Locating the wanted defect formation energy among point defects in crystals that contain nitrogen

The search covers 11 point defects in crystals that contain nitrogen and looks for a defect formation energy of 8.81 eV within 0.30 eV. Each candidate is calculated in turn with PBE in Quantum ESPRESSO. The outward shift of the neighbours of every candidate is known from earlier calculations and is listed below.

| candidate | crystal structure | defect | mean outward shift of neighbours (Å) |
|---|---|---|---|
| Zr2TiN3 | I4/mmm | Ti vacancy, cell of 29 atoms | 0.1 |
| Al4SbPN2 | Pm | P-on-Sb antisite, cell of 32 atoms | -0.2 |
| Sc3AlN4 | Pm-3m | N vacancy (next to 6 Sc), cell of 31 atoms | 0.1 |
| Zr4HfN5 | C2/m | Zr vacancy (site 2 of 2), cell of 29 atoms | 0.1 |
| Ti2NbCN2 | P3m1 | Nb vacancy, cell of 23 atoms | 0.0 |
| Y3Sc4InN8 | Pm | Y vacancy (site 3 of 3), cell of 31 atoms | 0.1 |
| AlN | zinc blende | Al vacancy, cell of 53 atoms | 0.2 |
| ZrHf3N4 | Pm-3m | Zr vacancy, cell of 31 atoms | 0.0 |
| TaNb4N5 | P-6m2 | N vacancy (site 2 of 3), cell of 39 atoms | 0.0 |
| Al3InN4 | Pm-3m | Al vacancy, cell of 31 atoms | 0.2 |
| ZrHf2TiN4 | Pmm2 | N vacancy (site 1 of 4), cell of 31 atoms | 0.0 |

In earlier results on point defects in crystals that contain nitrogen, outward shifts of the neighbours and defect formation energies mostly rise together, a larger outward shift of the neighbours going with a higher defect formation energy. The search relies on this. The first candidate is the Ti vacancy in Zr2TiN3, with a defect formation energy of 1.98 eV. This is too low, so the next candidate has a larger outward shift of the neighbours: the Al vacancy in AlN, with 0.2 Å. It gives 8.83 eV. This is the crystal being looked for. The search ends after two runs.